For KTcO4 (I4_1/a), we look for the biaxial strain in the (001) plane that brings the strain normal to the plane to −1.3 %, allowing a tolerance of 0.1 %. Each run is a calculation with rSCAN in VASP. We should keep in mind that runs can only be made at the following settings: -1.6, -0.8, +0.8 and +1.6 %.

We begin at −0.8 % and obtain 0.7 %. The value so far is too high. Since a crystal that is stretched in a plane usually gets thinner across it, the next setting should lie on the side this indicates, and so we take +1.6 %, which gives −1.4 %. This is within the tolerance, and the search is complete after two runs. Interpolated between the runs, the exact value of −1.3 % would lie near +1.486 %.